The question here is which strain along [100] under uniaxial stress gives OsP2 (Pnnm) a transverse strain of −0.56 %, within 0.06 %, and we settled it with r2SCAN calculations in the unnamed plane-wave code. Calculations are available only at -2, -1, +1 and +2 %, so the answer is limited to these settings.

Starting at −2 %, we obtain 0.58 %. Given that a crystal that is stretched in one direction usually shrinks across it, a value that is too high points toward +1 %, and the run there gave −0.30 %.

From a straight line through the two latest points, the target should lie at about +1.9 %. The closest setting, +2 %, gives −0.56 %. This lies within the tolerance around the target of −0.56 %, so the search ends after three runs.